Task: find the strain along [001] under uniaxial stress at which the mean nearest-neighbour distance of ScNbO4 (P2/c) reaches 1.9560 Å, within 0.0006 Å. Each run calculates the mean nearest-neighbour distance with MACE-MPA-0+D3(BJ) in MACE 0.3.16. Each run must use one of the following settings: -2, -1, 0, +1 and +2 %.

Starting at 0 %, the result is 1.9584 Å. With the value too high, the search moves toward −1 % because stretching a crystal usually moves its atoms apart. That run gives 1.9556 Å. The result lies within the tolerance of the target, and the search stops after two runs. An exact value of 1.9560 Å would lie at about −0.86 %, by interpolation.